Using GPAW 26.7.0 with PBE, we search for the biaxial strain in the (0001) plane giving Ba2MnCrO6 (P-3m1) a volume per atom of 14.097 Å³, within 0.040 Å³. Only the settings -1, 0, +1 and +2 % are available for runs.

Starting at 0 %, the calculation yields 13.867 Å³.
Next comes +1 %, chosen because stretching a crystal usually gives it more volume and the value so far is too low. This run gives 14.110 Å³.
Since this falls within the tolerance, no further run is needed.
Exactly 14.097 Å³ should lie near +0.95 %, by interpolation between the runs.